## A search among crystals of space group R3m for a wanted value of bulk modulus

The question is which of 15 crystals of space group R3m has a bulk modulus of 57.40 GPa, within 6.00 GPa. The bulk modulus was calculated for one candidate at a time, with PBEsol in the unnamed plane-wave code.

The table below gives the mean nearest-neighbour distance of the candidates, taken from earlier calculations.

| candidate | mean nearest-neighbour distance (Å) |
|---|---|
| Al3B2AsP4 | 2.16 |
| AlGaIn2Cd2O8 | 2.02 |
| NbRuCN | 2.06 |
| V2GaC | 2.17 |
| Mg3ZnSiSnO8 | 1.87 |
| Ga4SbAs2P | 2.44 |
| InBSbN | 1.89 |
| Al3InBAs5 | 2.36 |
| AlGa4P2N3 | 2.03 |
| MnInAsSe | 2.54 |
| Al3In2As2P3 | 2.43 |
| AlB4As2P3 | 2.03 |
| Al2SbP | 2.45 |
| In5Sb4As | 2.76 |
| GaMo2C | 2.26 |

The choice of the next candidate is guided by earlier results for crystals of space group R3m, in which a larger mean nearest-neighbour distance mostly coincided with a lower bulk modulus.

For the first candidate, Al3InBAs5, the bulk modulus comes out as 72.90 GPa. Since the result is above the target, I chose a crystal with a larger mean nearest-neighbour distance, namely Al3In2As2P3 (2.43 Å), which gave 72.26 GPa. That is too high, so the next candidate should have a larger mean nearest-neighbour distance: Al2SbP, at 2.45 Å. It gave 65.67 GPa. The value is too high. Moving to a larger mean nearest-neighbour distance, the next candidate was MnInAsSe, with 2.54 Å, and it gave 53.51 GPa. This crystal is accordingly the one that was being looked for, and no further candidates need to be examined.